**Target volume per atom for In3AsP2 (Cc): search over strain along [001] under uniaxial stress**

We search for the strain along [001] under uniaxial stress that brings the volume per atom of In3AsP2 (Cc) to 27.066 Å³, allowing 0.009 Å³, using GFN1-xTB in tblite. Only the settings -1, -0.5, 0, +0.5 and +1 % can be computed, and the search is restricted to them.

The first run, at 0 %, gives 27.020 Å³.

Setting +0.5 % is tried next and gives 27.063 Å³. The choice follows from the last result being too low, since stretching a crystal usually gives it more volume. With this, the target is met and the search is complete.